The question is which pressure gives AlB3PN3 (Pmm2) a minimum direct gap of 2.023 eV, within a tolerance of 0.020 eV. Each step is a calculation with HSE06@PBE, carried out in GPAW 26.7.0. Before these calculations, the crystal structures had been relaxed with a different method, PBE+D3(BJ). Runs are available at 0, 1.5, 3 and 4.5 GPa and at no other settings.

Starting at 0 GPa, the calculation returns 2.365 eV. The search began at the edge of the range, where the result turned out too high. That narrowed the options to settings on one side only, and the following run, with 1.5 GPa, gives 2.180 eV.

Fitting a straight line to the last two points puts the target near 2.8 GPa. At 3 GPa, the nearest setting available, the result is 2.022 eV. This result is close enough to the target of 2.023 eV, and the search stops.